### Finding a crystal with a wanted formation energy among crystals of space group P3

Goal of this workflow: among 12 crystals of space group P3, find one whose formation energy is within 0.07 eV/atom of -2.91 eV/atom. The candidates are calculated one at a time in VASP at the PBEsol level.

Each candidate's mean atomic mass is available from the outset and is listed below.

| candidate | mean atomic mass (u) |
|---|---|
| AlGa4InN6 | 42.1 |
| Al2Ga3InAsN5 | 43.6 |
| Si2GeSnO8 | 31.3 |
| Al5GaAsPN4 | 30.5 |
| Zn2Cd2TeSe2S | 84.1 |
| Li6SiSn2F18 | 24.0 |
| K3NaTeSeO6 | 36.9 |
| Ta3Nb3CN2 | 95.7 |
| ScGaIn4N6 | 54.8 |
| Ta3W3C2N | 125.8 |
| ZrSiGe2O8 | 32.7 |
| Na2PF | 24.0 |

Earlier results for crystals of space group P3 show that those with a higher mean atomic mass mostly have a higher formation energy. This guides which candidate to try next.

The first candidate is Ta3Nb3CN2, and its formation energy comes out at -0.95 eV/atom.

That is too high, so we move to a crystal with a lower mean atomic mass: Li6SiSn2F18, at 24.0 u. It gives -2.88 eV/atom.

This crystal meets the target within the tolerance. The search took two runs in total.